Selecting from yttrium-doped crystals by change in volume per atom

Which of 9 yttrium-doped crystals has a change in volume per atom of 3.3 % within 0.2 %? The change in volume per atom is calculated with PET-MAD-S 1.6 in UPET 0.3.1, one candidate at a time. The distance to the site's neighbours of each candidate, known from earlier calculations, is listed below.

```
candidate,crystal structure,defect,mean distance to neighbours (Å)
Sr6GaN5,P6_3/mcm,"Y-doped, cell of 24 atoms",2.30
BaPd2As2,I4/mmm,"Y-doped, cell of 25 atoms",3.39
ZrHfC,Pmn2_1,"Y-doped, cell of 24 atoms",2.42
Sc3GaInN5,Cm,"Y-doped, cell of 30 atoms",2.32
HfNbO4,P-4m2,"Y-doped, cell of 24 atoms",2.26
LaIn3,Cu3Au type,"Y-doped, cell of 32 atoms",3.30
CdO,rock salt,"Y-doped, cell of 32 atoms",2.30
LaC2,I4/mmm,"Y-doped, cell of 24 atoms",2.73
TiN,rock salt,"Y-doped, cell of 32 atoms",2.25
```

Since earlier results for yttrium-doped crystals show that a larger distance to the site's neighbours mostly goes with a smaller change in volume per atom, the choice follows this trend. The first candidate, Y-doped Sr6GaN5, gives -1.5 %. Too low. The next candidate has a smaller distance to the site's neighbours: Y-doped TiN, at 2.25 Å, gives 3.2 %. This crystal matches the target of 3.3 % within tolerance and is the one sought, found after two runs.